The question addressed here is which of 11 crystals of space group Immm that contain oxygen has a formation energy of −1.30 eV/atom, within 0.02 eV/atom. The formation energy is calculated with PBE+U in VASP 6.6.1, one candidate at a time.

For each candidate, the volume per atom has been obtained in earlier calculations. These values are as follows.

| candidate | volume per atom (Å³) |
|---|---|
| CaNi2O3 | 10.8 |
| LaCr4Cu3O12 | 10.3 |
| Sr3Co2O5 | 14.6 |
| Ba2Fe2CuO5 | 14.7 |
| Ba2CrCu2O5 | 14.5 |
| Mn2ZnO3 | 11.0 |
| SrCaMn4O8 | 13.6 |
| Zn2Ni11O13 | 9.5 |
| Ba3Gd2WO9 | 16.5 |
| SrCr4CdO8 | 13.6 |
| Eu2CoMoO6 | 12.7 |

For crystals of space group Immm that contain oxygen, earlier results indicate that the formation energy is mostly lower where the volume per atom is larger. The choice of the next candidate follows this.

The first crystal calculated is LaCr4Cu3O12, with the result −2.04 eV/atom.

This is too low, so a crystal with a smaller volume per atom is taken next: Zn2Ni11O13, whose volume per atom is 9.5 Å³. It gives −1.29 eV/atom.

The search is complete, since this crystal meets the target, −1.30 eV/atom.